Using UPET with PET-OMAD-S, we vary the biaxial strain in the (010) plane for Co2Sb2SO (Pm) until its mean nearest-neighbour distance comes to 2.201 Å, within 0.002 Å. Calculations can be done at -1.5, -0.75, 0, +0.75 and +1.5 % only, which sets the resolution of the answer.

We start at -0.75 % and obtain 2.186 Å.

The current result is too low, and stretching a crystal usually moves its atoms apart. The search accordingly continues with 0 % and obtains 2.197 Å.

The last step went the right way but not far enough, so we continue to +0.75 %. It gives 2.207 Å.

Neither 0 % nor +0.75 % meets the tolerance, although the target of 2.201 Å lies between their results and the two settings are neighbours. The closest result is 2.197 Å, from 0 %. Drawing a straight line between both results gives about +0.30 % for the target.